This memo covers a search through 10 crystals of space group I4/mmm for a Fermi velocity of 10.94 ×10⁵ m/s, with a tolerance of 0.30 ×10⁵ m/s. I run WC calculations in FLEUR on one candidate at a time. All structures used here had already been relaxed with r2SCAN. The table below gives the known mean atomic mass of each candidate.

```json
[
  {"candidate": "VAl3", "mean atomic mass (u)": 33.0},
  {"candidate": "NiCu3", "mean atomic mass (u)": 62.3},
  {"candidate": "LiAu3", "mean atomic mass (u)": 149.5},
  {"candidate": "Nb2W", "mean atomic mass (u)": 123.2},
  {"candidate": "Zr2Pd", "mean atomic mass (u)": 96.3},
  {"candidate": "AlNi2", "mean atomic mass (u)": 48.1},
  {"candidate": "Sn", "mean atomic mass (u)": 118.7},
  {"candidate": "Ag3Pt", "mean atomic mass (u)": 129.7},
  {"candidate": "AlAg2", "mean atomic mass (u)": 80.9},
  {"candidate": "Cu2Pt", "mean atomic mass (u)": 107.4}
]
```

Earlier results for crystals of space group I4/mmm show that those with a higher mean atomic mass mostly have a higher Fermi velocity. I used this to guide the choice.

1. Starting with Cu2Pt, I obtain a Fermi velocity of 7.89 ×10⁵ m/s.
2. The value lies below the target, which points to a higher mean atomic mass. The next candidate is Ag3Pt, with 129.7 u, and it yields 8.94 ×10⁵ m/s.
3. Below the target, so next comes LiAu3, whose mean atomic mass is higher at 149.5 u. It gives 10.99 ×10⁵ m/s.

The result meets the target value 10.94 ×10⁵ m/s, so this is the crystal I was looking for.